Calculations with r2SCAN in VASP were run on one candidate at a time to find which of 12 films that contain zirconium had an electron affinity of 2.22 eV, within 0.10 eV. All structures used here had been relaxed beforehand with PBE. Earlier calculations had already given band gap for every candidate. These values are listed below.

```
candidate       crystal structure                    film  band gap (eV)
Zr2SnO6(010)                    –  8 Å, Sn at the surface            2.0
Zr3Se2O4(100)                   –  7 Å, Se at the surface            0.5
ZrO2(010)                       –  8 Å, Zr at the surface            2.6
Zr2HfO6(010)                    –  8 Å, Hf at the surface            2.5
Li2ZrO3(010)                 C2/c                   9.1 Å            3.5
Zr2WO6(010)                     –   8 Å, W at the surface            1.9
ZrGeO4(100)                 I-4m2                   7.7 Å            3.2
ZrTiO4(010)              P2_12_12                   7.7 Å            3.0
ZrHfTi2O8(100)              I-4m2                   3.4 Å            3.7
Zr2SiSnO8(100)              I-4m2                  10.2 Å            3.1
Zr3S2O4(100)                    –   7 Å, S at the surface            1.7
ZrHfO4(010)                  Pmmn                   7.2 Å            4.1
```

Candidates were picked using a trend seen in earlier results for films that contain zirconium, where those with a larger band gap mostly showed a smaller electron affinity.

Zr2WO6(010) was calculated first and gave 3.97 eV.

Being too high, the value called for a crystal with a larger band gap. ZrGeO4(100), at 3.2 eV, was chosen and gave 3.78 eV.

Since the last result exceeded the target, ZrHfO4(010) was tried next, as its band gap of 4.1 eV was larger. It gave 2.19 eV.

This crystal was within the tolerance of the target, and the search ended after three runs.